At what biaxial strain in the (0001) plane does the density of Hf5NbC3N3 (P3m1) reach 12.168 g/cm³ within 0.010 g/cm³? Runs with PBE in VASP settle this. Calculations are available only at -0.5, 0, +0.5 and +1 %, so the answer must be chosen from these settings.

A first calculation at 0 % yields 12.331 g/cm³. The value so far is too high. Since stretching a crystal usually lowers its density, the next run uses +0.5 %, which gives 12.249 g/cm³.

A linear estimate places the target at about +0.99 %. At +1 %, the nearest available setting, the result is 12.168 g/cm³. This meets the target of 12.168 g/cm³ within the tolerance, and no further runs are needed.